## Crystals that contain selenium: looking for a chosen density of states near the Fermi level

Here the task is to find, among 14 crystals that contain selenium, a crystal whose density of states near the Fermi level is 0.25 states/eV per atom, with a tolerance of 0.04 states/eV per atom. Each candidate is calculated separately with rev-vdW-DF2, running Quantum ESPRESSO 7.5.

The table below lists the mean nearest-neighbour distance of every candidate, taken from earlier calculations.

```
candidate           mean nearest-neighbour distance (Å)
WMoSe6 (Amm2)                                    2.4003
NiSe (R3m)                                       2.3690
HfTiTe2Se2 (Pm)                                  2.6602
HgGeSe (P3m1)                                    2.7799
ZrHfTe2Se2 (P-3m1)                               2.7897
Ni2SeS (P4mm)                                    2.2389
RuSe2 (CdI2 type)                                2.4871
GeSe2 (CdI2 type)                                2.5883
TiTeSe (P-6m2)                                   2.6875
Se2C (CdI2 type)                                 2.2600
TiWSe4 (P-6m2)                                   2.5539
PtMoSe4 (P2/m)                                   2.5403
Al3AsSeS2 (Cm)                                   2.3376
InSe (I4/mmm)                                    2.6801
```

Among crystals that contain selenium, a larger mean nearest-neighbour distance has mostly gone with a lower density of states near the Fermi level in earlier results, so I let that steer the search.

1. The first candidate is GeSe2. It gives 0.33 states/eV per atom.
2. Too high, then. I move to HfTiTe2Se2, whose mean nearest-neighbour distance is larger at 2.6602 Å, and get 0.33 states/eV per atom.
3. Since the value lies above the target, I choose a crystal with a larger mean nearest-neighbour distance. This is TiTeSe (2.6875 Å), which gives 0.59 states/eV per atom.
4. With TiTeSe the value went the wrong way, contrary to the rule of thumb. Clearly the mean nearest-neighbour distance does not decide everything, and the search continues. Since the value lies above the target, I choose a crystal with a larger mean nearest-neighbour distance. This is ZrHfTe2Se2 (2.7897 Å), which gives 0.27 states/eV per atom.

This is close enough to the target of 0.25 states/eV per atom, so I stop here with this crystal after four runs.